Determination of the biaxial strain in the (010) plane that yields a prescribed density in BaSrRu2O6 (Amm2)

The aim is a density of 6.70 g/cm³ for BaSrRu2O6 (Amm2), with a tolerance of 0.01 g/cm³. The required biaxial strain in the (010) plane is located by a series of PBE calculations in CP2K 2026.2. The settings considered here are restricted to -0.5, 0, +0.5 and +1 %.

Starting at 0 %, the calculation gives 6.65 g/cm³. It is known that stretching a crystal usually lowers its density. With the current value too low, the calculation was therefore repeated at -0.5 %, which yielded 6.70 g/cm³. The result is therefore sufficiently close to the target of 6.70 g/cm³, and no further runs were needed.